We want the mean nearest-neighbour distance of ZnCN2 (I-42d) to come to 1.44 Å, give or take 0.01 Å, by changing the share of N replaced by P. Each run is a calculation with r2SCAN in VASP 6.6.1. Only the following settings are available for runs: 0, 12.5, 50, 75 and 100 %.

Starting at 75 %, we find 1.64 Å. This is too high, and one run cannot tell us which way to go. A second run at 12.5 % gives 1.44 Å. We have reached the target of 1.44 Å within the tolerance, which ends the search.